# Tuning the density of Ni4B3 (Pnma) through the biaxial strain in the (001) plane

Which biaxial strain in the (001) plane brings the density of Ni4B3 (Pnma) to 7.993 g/cm³, within 0.010 g/cm³? PBEsol calculations in VASP give the answer. Runs are possible only at -3, -2, -1 and 0 %.

The first run, at −1 %, gives 7.849 g/cm³. The value so far is too low. Since stretching a crystal usually lowers its density, the next run uses −3 %, which gives 7.998 g/cm³. The target, 7.993 g/cm³, is reached within tolerance, so the search ends here after two runs.